One candidate at a time, PBEsol runs in Quantum ESPRESSO 7.5 look for a crystal among 9 crystals that contain iron with a volume per atom of 9.4 Å³, within 0.3 Å³. The table gives the known mean atomic mass for every candidate.

| candidate | mean atomic mass (u) |
|---|---|
| BeFeCoSi (F-43m) | 38 |
| Fe2NiPd (Pmm2) | 69 |
| FePt (WC type) | 125 |
| NbVFe2Sb2 (P-4m2) | 83 |
| AlFe3O6 (R3) | 29 |
| CaFe4O8 (R-3m) | 30 |
| LaFe2Ge2 (I4/mmm) | 79 |
| FeSb (NiAs type) | 89 |
| MnFeNiPd (P3m1) | 69 |

Among crystals that contain iron, those whose mean atomic mass is higher have mostly shown a larger volume per atom in earlier results. The search uses this as a guide. The search starts with LaFe2Ge2, which gives 16.6 Å³. To come down, the next choice is AlFe3O6, whose mean atomic mass of 29 u is lower. It gives 9.4 Å³. This crystal fits the target, so the search stops here.